Screening crystals that contain indium by maximum zone-centre phonon frequency without LO shift

The question is which of 12 crystals that contain indium has a maximum zone-centre phonon frequency without LO shift of 1042 cm⁻¹, to within 30 cm⁻¹. We answer it with PET-MAD-S 1.6 calculations in UPET, one candidate at a time. Earlier calculations report the volume per atom of all candidates, and the table below summarises these values.

```
candidate              volume per atom (Å³)
InBSF4 (F-43m)                        12.63
AlGaIn2Se4 (I-42m)                    26.21
LiInO2 (I4_1/amd)                     10.90
GaIn3SbP3 (Pm)                        26.43
InAgAu (half-Heusler)                 22.30
InCuAg2Au (R3m)                       17.55
YAl2InN4 (I-4)                        13.26
Ca2InAg (Amm2)                        28.52
LaV2InO8 (I-4m2)                      13.68
In5AsN4 (R3m)                         17.61
Al2InAsP2 (Cm)                        22.91
Ga2In4As3N3 (Cm)                      19.51
```

In earlier results for crystals that contain indium, the maximum zone-centre phonon frequency without LO shift is mostly lower where the volume per atom is larger. This guides which candidate we examine next. We start with Al2InAsP2, whose maximum zone-centre phonon frequency without LO shift comes out at 430 cm⁻¹. This is too low, so we turn to a crystal with a smaller volume per atom: InBSF4, with 12.63 Å³, gives 1048 cm⁻¹. With this result, the search finds the crystal that matches the target of 1042 cm⁻¹.